At which biaxial strain in the (010) plane does the density of HfSnO4 (Cmmm) reach 7.912 g/cm³, to within 0.020 g/cm³? Calculations with PBEsol in VASP can answer that. The search is confined to -0.8, 0, +0.8 and +1.6 %, as these are the only settings at which runs can be made.

To begin with, a calculation at +0.8 % yields 8.014 g/cm³.

The result so far is too high, and physics points the way: stretching a crystal usually lowers its density. Moving accordingly to +1.6 % gives 7.907 g/cm³.

That meets the target within the tolerance, so no further runs are needed.

Strictly, interpolation between the runs suggests 7.912 g/cm³ is hit at about +1.563 %.